Finding the biaxial strain in its plane at which GaS (single layer) reaches a set ionisation energy

Task: set the biaxial strain in its plane so that the ionisation energy of GaS (single layer) is 6.28 eV, within 0.01 eV. Method: r2SCAN+D4. Program: VASP. Only the settings -1.2, 0, +1.2 and +2.4 % can be computed.

Start at 0 %. The run gives 6.43 eV.

Too high. With one run, the way to go is unclear. The second run, at -1.2 %, gives 6.51 eV.

A straight line through the last two runs reaches the target at about +2.2 %. The nearest available setting is +2.4 %. It gives 6.29 eV.

This lies within the tolerance. The search is complete after three runs.